Using PBE in VASP, I searched for the share of Ti replaced by In at which the calculated formation energy of Ti2O3 (R-3c) equals -1.5659 eV/atom to within 0.0700 eV/atom. Calculations can be carried out only at the following settings: 0, 25, 50, 75 and 100 %.

I began at 0 % and obtained -2.9112 eV/atom.

My first run, at an end of the range of settings, fell short of the target. With every remaining setting on one side of it, I continued with 50 % and obtained -2.1527 eV/atom.

The last two runs, joined by a straight line, point to about 89 %. At 100 %, the closest available setting, I obtained -1.5576 eV/atom.

This lies within the tolerance around the target of -1.5659 eV/atom, so I ended the search after three runs.

The complete sequence of runs described above is listed in the following table.

```
share replaced (%)  formation energy (eV/atom)
0                                      -2.9112
50                                     -2.1527
100                                    -1.5576
```